At what share of Mo replaced by Nb does the lattice parameter c of MoN (NiAs type) reach 5.687 Å, to within 0.008 Å? This question is addressed here by calculations with PBEsol in the unnamed code. The set of settings at which calculations were possible is limited to 0, 33.3, 50, 83.3 and 100 %.

A first run is made at 83.3 %, giving 5.786 Å. This value is too high. Since a single run does not indicate in which direction to proceed, a second calculation is made at 33.3 %, which yields 5.683 Å. This lies within the tolerance around the target of 5.687 Å, and the search ends after two runs. An interpolation between the runs places the exact value of 5.687 Å at approximately 35.2 %.